# Finding a crystal of chosen elastic constant C44 among crystals of space group P4mm that contain platinum

Among 11 crystals of space group P4mm that contain platinum, the task is to find a crystal whose elastic constant C44 is 86 GPa to within 3 GPa. The elastic constant C44 is calculated with PET-OMat-S, in UPET 0.3.1, candidate by candidate. For each candidate, the volume per atom from earlier calculations is as follows.

\begin{tabular}{lr}
\hline
candidate & volume per atom (Å³) \\
\hline
Al3CoPtRu & 13.30 \\
MnFe2Pd5Pt2 & 14.57 \\
Ni2Pt2Si3Ge & 13.80 \\
Al2Ni2CuPt & 12.63 \\
MnFe2Ni8Pt & 11.54 \\
PtIrSiGe & 15.17 \\
Al3NiPtIr & 13.51 \\
FeNiPtW & 13.66 \\
Pd3PtSi4 & 14.58 \\
Al2CoNi2Pt & 12.39 \\
Fe2Ni3Pt3 & 13.03 \\
\hline
\end{tabular}

For crystals of space group P4mm that contain platinum, earlier data link a larger volume per atom to a lower elastic constant C44 in most cases, and this steers the selection.

Candidate one is Al3CoPtRu: 102 GPa. As the value is above the target, FeNiPtW is chosen next for its larger volume per atom of 13.66 Å³. It yields 132 GPa. The result for FeNiPtW moved away from the target, against the rule of thumb, so the volume per atom is not all that counts. The search continues. As the value is above the target, PtIrSiGe is chosen next for its larger volume per atom of 15.17 Å³. It yields 87 GPa. The result for PtIrSiGe, 87 GPa, meets the target of 86 GPa.